We want the biaxial strain in the (001) plane at which the minimum direct gap of Si3C5 (P-43m) reaches 1.87 eV, within 0.01 eV, and we find it with GFN1-xTB calculations in tblite 0.8.0. Here the calculations cover -2.25, -1.5, -0.75 and 0 % and no other settings.

The first run, at 0 %, gives 1.98 eV.
Starting at an end of the range, we get a value that is too high. That leaves one direction to search in. −0.75 % comes next and gives 1.92 eV.
We take a linear estimate through the last two runs: about −1.37 %. The nearest available setting, −1.5 %, gives 1.87 eV.
We are within the tolerance now, so we can stop. In total it takes three runs.